At which strain along [010] under uniaxial stress does the volume per atom of Zr4Fe3Mo5 (C2/m) reach 16.94 Å³, within 0.01 Å³? This was determined by PBE calculations in Quantum ESPRESSO. Runs can be carried out at -1, 0, +1 and +2 % and at no other settings.

Starting at 0 %, the calculation returns 16.88 Å³.

The result up to this point is too low. Given that stretching a crystal usually gives it more volume, the setting +1 % is taken next, and it gives 16.94 Å³. This agrees with the target of 16.94 Å³ within the tolerance, and the search ends after two runs.